In this example, the question is which of 9 crystals that contain lanthanum has a maximum zone-centre phonon frequency without LO shift of 379 cm⁻¹, within 20 cm⁻¹. We calculate the maximum zone-centre phonon frequency without LO shift for one candidate at a time, using SevenNet-0 in SevenNet.

Before we start, let's look at the mean nearest-neighbour distance of each candidate, as found in earlier calculations.

| candidate | structure | mean nearest-neighbour distance (Å) |
|---|---|---|
| La2AuSi3Ge3 | Amm2 | 2.61 |
| KLaZr2O6 | P4/mmm | 2.25 |
| La2FeMoSi2 | P-4m2 | 2.66 |
| LaCeCd3Pb3 | P-4m2 | 3.40 |
| NaLaHf2O6 | Amm2 | 2.15 |
| CsLaTiNbO6 | F-43m | 2.19 |
| La4TeSO4 | Cmmm | 2.60 |
| LaSc2BiO6 | R32 | 2.16 |
| LiLaTi2O6 | Amm2 | 1.96 |

Here a trend helps: among crystals that contain lanthanum, a larger mean nearest-neighbour distance mostly goes with a lower maximum zone-centre phonon frequency without LO shift, according to earlier results. This guides which candidate to try next.

1. To start, we calculate NaLaHf2O6 and obtain 761 cm⁻¹.
2. That is too high, so next is a crystal with a larger mean nearest-neighbour distance: La2FeMoSi2, at 2.66 Å. It gives 366 cm⁻¹.

This crystal matches the target, which ends the search after two runs.